Which of 9 crystals that contain gallium has a minimum direct gap of 1.491 eV, within 0.100 eV? The search answers this by calculating one candidate at a time with PBE in SIESTA 5.4.2. Before these calculations, all structures were relaxed with PBEsol. The table below lists the known mean atomic mass of each candidate.

<table>
<tr><th>candidate</th><th>mean atomic mass (u)</th></tr>
<tr><td>Ga2Tl2Te3Se (Fmm2)</td><td>126</td></tr>
<tr><td>ScAl2Ga3N6 (P31m)</td><td>33</td></tr>
<tr><td>YScGaN3 (Cm)</td><td>41</td></tr>
<tr><td>GaBO3 (R-3c)</td><td>26</td></tr>
<tr><td>LaYGa2O6 (I-42m)</td><td>46</td></tr>
<tr><td>AlGa3AsP3 (R3m)</td><td>50</td></tr>
<tr><td>AlGaIn2As3P (Cm)</td><td>73</td></tr>
<tr><td>GaAlAs2 (Cm)</td><td>62</td></tr>
<tr><td>MgGa2O4 (Imma)</td><td>33</td></tr>
</table>

For crystals that contain gallium, earlier results link mean atomic mass and minimum direct gap. A higher value of one mostly comes with a lower value of the other. The choice of candidates follows this.

LaYGa2O6 is calculated first. It gives 3.748 eV.

This is above the target. The next crystal is Ga2Tl2Te3Se, whose mean atomic mass of 126 u is higher. It gives 0.335 eV.

Too low a value calls for a lower mean atomic mass. The next candidate is AlGaIn2As3P, at 73 u. The result is 0.669 eV.

This result is too low. A crystal with a lower mean atomic mass is therefore next. This is AlGa3AsP3, with a mean atomic mass of 50 u. It gives 1.457 eV.

This is within the tolerance. This crystal is the one sought.